Looking among crystals of space group C2/m for one with a given band gap

The search covers 8 crystals of space group C2/m, looking for a band gap of 1.5 eV within 0.2 eV, and each candidate is calculated individually with AM05 in SIESTA. For all candidates the mean atomic mass is known in advance, as shown in the following table.

```
candidate  mean atomic mass (u)
Ba8Bi4NF                 140.54
InCu2                     80.64
Hf5P5O2                   89.94
Ga2O3                     37.49
Y2Hf2O7                   58.80
MgSiO3                    20.08
Hf5C5O2                   82.04
ScInN2                    46.95
```

For crystals of space group C2/m, earlier results show that the band gap is mostly smaller where the mean atomic mass is higher, so the search follows that trend. The first candidate is Hf5C5O2, and its band gap comes out at 0.0 eV. The value falls short, so the next choice is ScInN2, whose mean atomic mass of 46.95 u is lower. Its result is 1.4 eV. This is the one we were after, which ends the search after two runs.